### On finding a specified shear modulus among crystals of space group Pnnm

Calculations with SevenNet-0 in SevenNet 0.13.0 are used to find, among 8 crystals of space group Pnnm, one with a shear modulus of 72.9 GPa within 2.0 GPa. Each calculation treats a single candidate.

Values of the mean nearest-neighbour distance are available for every candidate from prior calculations. They are given in the table.

| candidate | mean nearest-neighbour distance (Å) |
|---|---|
| CoCuSn2 | 2.6013 |
| Ca3In2Bi4 | 3.0985 |
| Ca3In2Sb4 | 2.9899 |
| Ca3In2P4 | 2.6948 |
| NiCuSn2 | 2.6016 |
| AlGaCu2O4 | 1.8984 |
| CuPdSn2 | 2.6951 |
| CoB4 | 1.7650 |

Earlier results for crystals of space group Pnnm show that those with a larger mean nearest-neighbour distance mostly have a lower shear modulus. This guides the choice of the next candidate.

Starting with CuPdSn2, one obtains 21.1 GPa. Since the value is too low, the search moves to a smaller mean nearest-neighbour distance and takes CoB4 (1.7650 Å), which yields 74.2 GPa. With this result the search among the crystals is complete, after two runs.